Calculations with PBE+D3(BJ) in GPAW were used to find the biaxial strain in the (0001) plane at which the minimum direct gap of W4Se3S5 (P3m1) came to 1.172 eV, to within 0.010 eV. Runs were available for -1.5, -1, -0.5 and 0 %, and only for these.

Starting at 0 %, the calculation returned 0.918 eV. Next came -0.5 %, which gave 0.999 eV. It was chosen because the first run, made at an extreme setting, had given a value that was too low, leaving settings on one side only. The straight line through the last two points crossed the target at about -1.57 %. At -1.5 %, the nearest setting, the result was 1.168 eV. Since this met the target within the tolerance, the search was complete after three runs.